# Selecting from crystals that contain hydrogen by band gap

We search among 9 crystals that contain hydrogen for one with a band gap of 2.791 eV within 0.200 eV, computing one candidate at a time with HSE06 in the unnamed code. We first relax all structures with PBEsol and then run the calculations on them. For each candidate we already know the mean atomic mass, given below:

```
candidate      structure  mean atomic mass (u)
Ba8P4H2O          I4/mmm                  82.7
Cd2AsH            P4/mmm                  75.2
AlGa3Si4Pb4H4       P3m1                  73.8
ZnSn2H6           I4/mmm                  34.3
LuHO2               Pa-3                  52.0
KH2N                 I-4                  13.8
Ba8As4H2O         I4/mmm                  94.4
SrCaH4            Pmn2_1                  22.0
KCuH2O2               C2                  22.8
```

Among crystals that contain hydrogen, a higher mean atomic mass has mostly gone together with a smaller band gap in earlier results, and the search makes use of this.

The search opens with AlGa3Si4Pb4H4. Its band gap is 0.000 eV.

To raise the result, we pick KCuH2O2, whose mean atomic mass is lower at 22.8 u. The calculation gives 4.099 eV.

A linear estimate from the last two results places the target near a mean atomic mass of 39.1 u. We take ZnSn2H6, the closest remaining candidate at 34.3 u, and obtain 0.000 eV.

We end the search after three runs with no crystal found. Applied to the values obtained, the rule that guides the search requires a mean atomic mass between 22.8 u and 34.3 u. All untried candidates lie outside this window. The closest value is KCuH2O2's, 4.099 eV.